Search over biaxial strain in the (001) plane for a target mean nearest-neighbour distance of Si11C (Pm)

The aim was to find the biaxial strain in the (001) plane at which the mean nearest-neighbour distance of Si11C (Pm) reached 2.202 Å, within 0.001 Å. Each run was a Tersoff calculation in LAMMPS. Runs were possible only at -1, -0.5, 0, +0.5 and +1 %.

The starting point was 0 %, where the value came out as 2.193 Å. At this point the result was too low. It is known that stretching a crystal usually moves its atoms apart, so the search moved to +0.5 %. This gave 2.197 Å. A straight line through the last two runs reached the target at about +1.12 %. The nearest available setting was +1 %, which gave 2.202 Å. This met the target within the tolerance. In all, three runs were made.